## Setting the uniaxial stress of MnFeNiPt (Pmmm) by strain along [100] under uniaxial stress

The aim is to find the strain along [100] under uniaxial stress at which MnFeNiPt (Pmmm) has a uniaxial stress of 4.51 GPa to within 0.40 GPa, using PBE in GPAW. We can carry out calculations at -3, -1.5, +1.5 and +3 %, and at no other settings.

We started at -1.5 %, which gives -1.81 GPa. At this stage the value is too low. Given that more stretching needs more tensile stress, the next setting is +1.5 %, at 2.16 GPa. Linearly, the target should lie near +3.3 %. The closest setting available is +3 %, and it gives 4.43 GPa. This is close enough to 4.51 GPa, and the search ends after three runs.